In this exercise we search among 13 crystals that contain bismuth for one whose minimum optical phonon frequency is 61 cm⁻¹ within 2 cm⁻¹. Each candidate is calculated in turn with PET-OMat-S in UPET.

The table below lists, for each candidate, the bulk modulus obtained in earlier calculations.

| candidate | bulk modulus (GPa) |
|---|---|
| K3Bi2SbO9 (P4/mmm) | 83 |
| Li4CuAgBi2 (R3m) | 42 |
| Bi3As (Cm) | 38 |
| Ni2BiBr (P-4m2) | 53 |
| Lu3CoPt2Bi3 (Imm2) | 87 |
| Sn2Bi2Se5 (Cm) | 31 |
| Y2CoAgBi2 (R3m) | 71 |
| GaFe3Bi (R-3m) | 87 |
| Al2In2BiP3 (Amm2) | 56 |
| AlBiO3 (R3c) | 126 |
| VBi2AsO8 (I-4) | 129 |
| Al2Ga3BiAs4 (R3m) | 55 |
| ThBi2 (P4/nmm) | 62 |

To guide the choice, we use what earlier results for crystals that contain bismuth show, namely that a higher bulk modulus usually comes with a higher minimum optical phonon frequency. First we calculate AlBiO3 and obtain a minimum optical phonon frequency of 80 cm⁻¹. We are above the target and therefore move to a lower bulk modulus. For Lu3CoPt2Bi3, at 87 GPa, we find 70 cm⁻¹. Joining the last two results by a straight line, we expect the target near a bulk modulus of 52 GPa. The closest remaining candidate is Ni2BiBr, at 53 GPa, which yields 60 cm⁻¹. With this result the search ends, since the crystal matches the target of 61 cm⁻¹.